Which of 11 films with (010) faces has an electron affinity of 4.8 eV, within 0.1 eV? The electron affinity is calculated with LDA in GPAW 26.7.0, one candidate at a time. Structures come from a prior relaxation with r2SCAN.

The band gap of every candidate is known from earlier calculations:

```
candidate       crystal structure              film  band gap (eV)
Ga2InAsP2(010)                 Cm             8.0 Å          1.164
Ag4TeSe(010)                   Pc             8.7 Å          0.529
Bi2O3(010)                 P2_1/c             8.1 Å          2.440
MgZn2CdS4(010)                 Cm             3.9 Å          2.982
SiGe5(010)                   Imm2  12.1 Å, H-capped          0.733
Si6GeC(010)                    Cm             3.7 Å          0.681
BiSeI(010)                   Pnma             8.5 Å          1.810
Na3BiO4(010)                 P2/c            13.4 Å          1.039
Al2GaAs2P(010)               Imm2            17.8 Å          0.958
OsP2(010)                    Pnnm            17.7 Å          0.593
Ga3AlN4(010)                   Cm             6.3 Å          2.075
```

Among films with (010) faces, earlier results link a larger band gap to a smaller electron affinity in most cases. The search uses this. The first candidate is Bi2O3(010), with an electron affinity of 2.6 eV. Below the target. Next is OsP2(010), whose band gap is smaller at 0.593 eV, giving 5.1 eV. By a linear estimate from the last two results, the target lies near a band gap of 0.815 eV. The closest candidate left is SiGe5(010) (0.733 eV), which yields 3.6 eV. This is too low, so the next candidate has a smaller band gap: Si6GeC(010), at 0.681 eV. It gives 4.4 eV. The search ends without a match. The results so far and the rule that guided the search indicate that the wanted crystal should have a band gap between 0.593 eV and 0.681 eV, but no untried candidate falls in that range. The closest result was that of OsP2(010), at 5.1 eV.